I looked for the strain along [010] under uniaxial stress at which the uniaxial stress of FeCoNiPd (Pmmm) hits −3.6 GPa (tolerance 0.3 GPa), using SevenNet-l3i5 in SevenNet. Runs are only available at -3, -1.5, +1.5 and +3 %.

At +1.5 % the result is 1.7 GPa. More stretching needs more tensile stress. With the current value too high, that points to −3 %, and the run there gives −3.4 GPa. That is close enough, so the search stops after two runs.